Searching among crystals that contain gallium for a target transverse speed of sound

In this section I try to find which of 12 crystals that contain gallium has a transverse speed of sound of 2.58 km/s to within 0.06 km/s, calculating the transverse speed of sound of one candidate after another with PBEsol in GPAW.

From earlier calculations, the volume per atom is available for every candidate, as shown in the following table.

| candidate | structure | volume per atom (Å³) |
|---|---|---|
| LiGaGe | half-Heusler | 17.77 |
| GaBSbAs | R3m | 20.36 |
| Al3GaSb4 | P-43m | 28.97 |
| AlGa2Sb3 | I-4m2 | 28.74 |
| Ga2SbAs | Pmn2_1 | 25.72 |
| GaTlSe2 | I4/mcm | 25.23 |
| CaLiGa | P-6m2 | 22.71 |
| AlGaCdTe4 | I-4 | 31.49 |
| GaIn2SbAs2 | I-4m2 | 28.23 |
| Ti3Ga | P6_3/mmc | 15.76 |
| GaBi | zinc blende | 31.65 |
| GaAlAs2 | I-42d | 23.00 |

Previous results for crystals that contain gallium reveal a tendency for a larger volume per atom to accompany a lower transverse speed of sound, and the candidates were chosen with this in mind.

I started with GaBi, and its transverse speed of sound comes out as 1.71 km/s. This is too low, so the next candidate should have a smaller volume per atom: GaAlAs2, with a volume per atom of 23.00 Å³, which gives 3.01 km/s. According to a straight line through the last two results, a volume per atom of about 25.86 Å³ should meet the target. The closest of the remaining crystals is Ga2SbAs, with 25.72 Å³, which gives 2.53 km/s. That is within the tolerance, which identifies this crystal as the one being searched for.